### SnO2 (rutile): the share of Sn replaced by Si at which a target volume per atom is reached

The question is at which share of Sn replaced by Si the volume per atom of SnO2 (rutile) reaches 10.9 Å³, within 0.2 Å³. It is answered by LDA calculations in Quantum ESPRESSO 7.5. The runs are restricted to 0, 25, 50, 75 and 100 %.

At 0 %, a value of 11.9 Å³ is found in the first run. Too high a value was returned by the first run, made at an extreme setting. This left settings on a single side, of which 50 % was taken next. It gave 9.8 Å³. The linear estimate from the last two runs is about 24 %. At 25 %, the closest setting available, 10.8 Å³ is obtained. The result lies close enough to the target, and no further runs are needed. In total, three runs were made.